**Finding the strain along [0001] under uniaxial stress at which SnPbTeSe (R3m) reaches a target volume per atom**

The goal is a volume per atom of 30.56 Å³ for SnPbTeSe (R3m), within 0.02 Å³, by adjusting the strain along [0001] under uniaxial stress. The runs below were done with rev-vdW-DF2 in VASP. Only the following settings can be run: -3.6, -2.4, -1.2 and 0 %.

I started at -1.2 %, which gives 30.68 Å³. So far the result is too high, and because stretching a crystal usually gives it more volume, the search moves to -2.4 %. That run gives 30.56 Å³. That falls within the tolerance around the target, which ends the search.